Using B3LYP calculations in VASP 6.6.1, one crystal at a time, we look among 14 crystals of two elements for a minimum direct gap of 8.16 eV, within 0.20 eV. Before these calculations, the structures were relaxed with PBE, a different method. The mean atomic mass is already known for every candidate and is listed in the table below.

| candidate | structure | mean atomic mass (u) |
|---|---|---|
| NaI | CsCl type | 74.9 |
| BAs | zinc blende | 42.9 |
| YN | rock salt | 51.5 |
| GeO2 | Pbcn | 34.9 |
| BN | wurtzite | 12.4 |
| SiO2 | P3_221 | 20.0 |
| ZnTe | zinc blende | 96.5 |
| MnSe | NiAs type | 67.0 |
| ZrO2 | P4_2/nmc | 41.1 |
| HfO2 | I4_1/amd | 70.2 |
| ZnS | zinc blende | 48.7 |
| InI | CsCl type | 120.9 |
| SiC | zinc blende | 20.0 |
| InAs | zinc blende | 94.9 |

Earlier results for crystals of two elements show that mean atomic mass and minimum direct gap mostly move in opposite directions, so that a higher mean atomic mass tends to go with a smaller value of minimum direct gap. We use this to guide the choice among the candidates. Beginning with ZrO2, we find 6.07 eV. We are below the target and therefore move to a lower mean atomic mass. For SiO2, at 20.0 u, we find 8.08 eV. This crystal is therefore the one we were looking for.